### Tuning the lattice parameter a of InAgCl2F2 (P4mm) by pressure

To find the pressure at which InAgCl2F2 (P4mm) had a lattice parameter a of 3.666 Å, within 0.002 Å, a series of PBE+D3(BJ) calculations was run in the unnamed code. Runs could be performed only at 0, 1, 2 and 3 GPa.

The first run, at 0 GPa, gave 3.702 Å. The result up to this point had been too high. As pressure usually shortens the lattice parameters, 2 GPa lay on the side that should correct this, and it gave 3.667 Å. This met the target within the tolerance, which concluded the search.